This search concerns Mg3Au (P6_3/mmc). We want its work function to come to 3.44 eV, within 0.02 eV, by choosing the thickness of a film with (0001) faces. Each setting is calculated with LDA+SOC in VASP. Before these calculations, all structures were relaxed with PBE. The calculations can be done only at 4.3, 8.6, 12.9 and 17.2 Å.

A first run at 17.2 Å gives 3.47 eV. The first run sits at one end of the available settings. Its value is too high. Settings on one side remain to be tried. Next comes 8.6 Å, with a result of 3.37 eV. The results at 8.6 Å and 17.2 Å lie on either side of the target. A run at 12.9 Å, between them, gives 3.43 eV. This value is close enough to the target. No further runs are needed.